The question is this. At which pressure does the change in volume per atom of GaN (wurtzite) reach -3.00 %, within 0.10 %? We answer it with calculations using PBEsol in ABINIT. Not every setting can be computed. The runs are limited to 1.5, 3, 4.5 and 6 GPa.

A first calculation at 4.5 GPa gives -2.25 %.

We are above the target so far. To learn which way to go, we calculate at 6 GPa as well, which gives -2.95 %. This meets the target of -3.00 % within the tolerance. The search took two runs.